For WSi2 (I4/mmm), the biaxial strain in the plane normal to [001] was sought at which the pressure equals 11.5 GPa to within 0.8 GPa, using the unnamed code with PBEsol. The runs are restricted to the settings -3, -2.5, +0.5 and +1.5 %.

At +1.5 %, the first calculation yielded -5.0 GPa. Because stretching a crystal lowers the pressure in it, a result that is too low indicates on which side the next setting lies. +0.5 % was therefore run, giving -1.7 GPa. From a straight line through the last two points, the target is expected at approximately -3.50 %, so the nearest available setting, -3 %, was used next, giving 11.8 GPa. The required value of 11.5 GPa is reproduced within the tolerance. No further settings were tried.